Selection of crystals of three elements by minimum direct gap

To find which of 12 crystals of three elements came to a minimum direct gap of 1.8 eV, within 0.2 eV, candidates were calculated singly in Quantum ESPRESSO 7.5 with PBEsol+D3(BJ). The calculations used structures previously relaxed with r2SCAN.

The following table gives the known mean atomic mass of each candidate.

<table>
<tr><th>candidate</th><th>structure</th><th>mean atomic mass (u)</th></tr>
<tr><td>CdGeN2</td><td>I-42d</td><td>53.26</td></tr>
<tr><td>K2SnBr6</td><td>P2_1/c</td><td>75.15</td></tr>
<tr><td>Mg5ZnO6</td><td>Cmmm</td><td>23.57</td></tr>
<tr><td>RbCdBr3</td><td>P6_3mc</td><td>87.52</td></tr>
<tr><td>CdGeP2</td><td>I-42d</td><td>61.75</td></tr>
<tr><td>Si2N2O</td><td>Cmc2_1</td><td>20.04</td></tr>
<tr><td>CsMgF3</td><td>cubic perovskite</td><td>42.84</td></tr>
<tr><td>RbCdI3</td><td>P6_3mc</td><td>115.72</td></tr>
<tr><td>Ba2GeO4</td><td>I4/mmm</td><td>58.76</td></tr>
<tr><td>Ba2SnO4</td><td>I4/mmm</td><td>65.34</td></tr>
<tr><td>SrPbO3</td><td>I4/mcm</td><td>68.56</td></tr>
<tr><td>RbAsF6</td><td>R-3</td><td>34.30</td></tr>
</table>

The search was guided by a trend seen earlier for crystals of three elements: where the mean atomic mass was higher, the minimum direct gap was mostly smaller.

The first candidate was Ba2GeO4, whose minimum direct gap came out as 2.9 eV. A candidate with a higher mean atomic mass was needed because the result was too high. K2SnBr6, with 75.15 u, gave 1.8 eV. With this result the crystal sought was found, and no further candidates were calculated.